At what pressure does the density of Y2C (R-3m) reach 4.711 g/cm³, within 0.020 g/cm³? Calculations with PBE in SIESTA 5.4.2 answer this. The available settings are 0, 1.5, 3, 4.5 and 6 GPa. No others can be computed.

The first setting tried is 0 GPa. It yields 4.565 g/cm³.
The result is too low, and pressure raises the density. So 3 GPa is the next setting. It yields 4.775 g/cm³.
Assuming a straight line through the last two runs, the target falls at about 2.1 GPa. The nearest setting, 1.5 GPa, gives 4.674 g/cm³.
Between 1.5 GPa and 3 GPa there is no further setting to try. Their results enclose 4.711 g/cm³ but lie outside the tolerance. 1.5 GPa comes closest, with 4.674 g/cm³. Interpolating gives roughly 2.0 GPa.

The following table gathers the runs above in the order made.

```
pressure (GPa)  density (g/cm³)
0                         4.565
3                         4.775
1.5                       4.674
```